### Finding a crystal of the required entropy at 298 K among crystals with the Heusler structure

Runs with PET-OMAD-S in UPET 0.3.1 are made on 10 crystals with the Heusler structure, one candidate at a time, to find one with an entropy at 298 K of 28 J/(K·mol of atoms) to within 1 J/(K·mol of atoms).

Known values of mean atomic mass for all candidates:

```
candidate  mean atomic mass (u)
BeAlNi2                      38
LuInPd2                     126
LiAlCu2                      40
HfAlNi2                      81
Al2NiMo                      52
LiAl2Rh                      41
MgZnAg2                      76
ScAlAg2                      72
RuWGe2                      108
TiGaNi2                      59
```

Earlier results for crystals with the Heusler structure show that those with a higher mean atomic mass mostly have a higher entropy at 298 K, which guides the choice here.

We begin with MgZnAg2. Its entropy at 298 K is calculated as 40 J/(K·mol of atoms). That is too high, so a crystal with a lower mean atomic mass is next: BeAlNi2, whose mean atomic mass is 38 u. It gives 23 J/(K·mol of atoms). By a linear estimate the target sits at a mean atomic mass of about 49 u, so the next candidate is Al2NiMo, with 52 u, the nearest of those left. Result: 28 J/(K·mol of atoms). This crystal meets the target of 28 J/(K·mol of atoms), so no further candidates need checking.